# Finding the biaxial strain in the (100) plane that gives Cu3Ag3Sn2 (Pmm2) the wanted volume per atom

We want the biaxial strain in the (100) plane at which Cu3Ag3Sn2 (Pmm2) has a volume per atom of 16.00 Å³, within 0.01 Å³. The calculations for this are done with PBEsol in VASP. Only the settings -1.5, -1, -0.5 and 0 % can be used for the runs, so we have to pick from this list.

Our first run is at −1.5 %. It gives 15.93 Å³. Our result is too low, so we need to move the setting. We know that stretching a crystal usually gives it more volume. That points us to −1 %, which gives 16.00 Å³. Good, that lies within the tolerance of the target value. The search ends here.